# Ti2CoNiGe2 (Pmn2_1): finding the biaxial strain in the (001) plane that gives the wanted density

The task is to find the biaxial strain in the (001) plane that brings the density of Ti2CoNiGe2 (Pmn2_1) to 7.011 g/cm³, within 0.010 g/cm³. Calculations with PBE in VASP answer it. At present the workflow accepts just the settings -1.2, 0, +1.2 and +2.4 %.

We start at 0 % and get 7.112 g/cm³. The current value is too high, and stretching a crystal usually lowers its density. The next run therefore uses +2.4 % and returns 6.921 g/cm³. A linear estimate from the last two runs puts the target near +1.3 %. We run the nearest available setting, +1.2 %, and get 7.015 g/cm³. This is within the tolerance, so the search ends.